Which of the sheets that contain gallium has the band gap we want

Let's search 12 sheets that contain gallium for one whose band gap comes to 1.64 eV, within 0.08 eV, calculating one candidate at a time with PBEsol in GPAW.

The table below lists the mean nearest-neighbour distance of each candidate, known from earlier calculations.

```
candidate       mean nearest-neighbour distance (Å)
Al3GaIn2Te3Se3                                2.524
GaIn5TeSe5                                    2.615
Al3GaTe4                                      2.588
Ga3Au3Se4S2                                   2.389
Ga2In2SeS3                                    2.451
GaSb3Te2SeS3                                  2.649
GaSb3Te2Se3S                                  2.705
Ga5InTe2Se3S                                  2.473
Al3GaIn2Se4S2                                 2.420
GaIn2As3Te3Se6                                2.681
Ga2In2Te5Se                                   2.653
Ga2GeTe4                                      2.759
```

So for sheets that contain gallium, earlier results say the mean nearest-neighbour distance and the band gap mostly move in opposite directions. A larger mean nearest-neighbour distance tends to mean a smaller band gap, and we pick on that basis. Our first calculation is for GaSb3Te2Se3S, which comes to 0.21 eV. This undershoots. The search turns to Ga5InTe2Se3S, whose mean nearest-neighbour distance is smaller at 2.473 Å. The result is 1.66 eV. Finally, Ga5InTe2Se3S comes out at 1.66 eV, close enough to 1.64 eV, and we stop after two runs.